The aim is to find, among 13 crystals that contain nitrogen, one whose density is 4.983 g/cm³ to within 0.200 g/cm³. Each candidate is calculated in turn with MS2, using GPAW. Below is the mean atomic mass for all candidates, known before the search starts.

| candidate | mean atomic mass (u) |
|---|---|
| Zr2CN (P4/mmm) | 52.1 |
| AlBN2 (P-4m2) | 16.5 |
| BN (wurtzite) | 12.4 |
| GaInN2 (P-4m2) | 53.1 |
| NbN (WC type) | 53.5 |
| ScAl2GaN4 (P4mm) | 28.1 |
| Ge3N4 (Fd-3m) | 39.1 |
| Al2Ga3InP3N3 (P31m) | 42.7 |
| Ti3CN2 (P-3m1) | 30.6 |
| BN (NiAs type) | 12.4 |
| GaB2SbN4 (Amm2) | 33.6 |
| MoN (WC type) | 55.0 |
| NaCNO (R3m) | 16.3 |

For crystals that contain nitrogen, earlier calculations suggest that the mean atomic mass and the density tend to rise together: a higher mean atomic mass mostly means a higher density. That guides which candidate to try.

1. The first candidate is BN (wurtzite), and its density comes out as 3.520 g/cm³.
2. That is too low, so a crystal with a higher mean atomic mass is next: ScAl2GaN4, whose mean atomic mass is 28.1 u. It gives 4.915 g/cm³.

That matches the target of 4.983 g/cm³, and the search ends after two runs.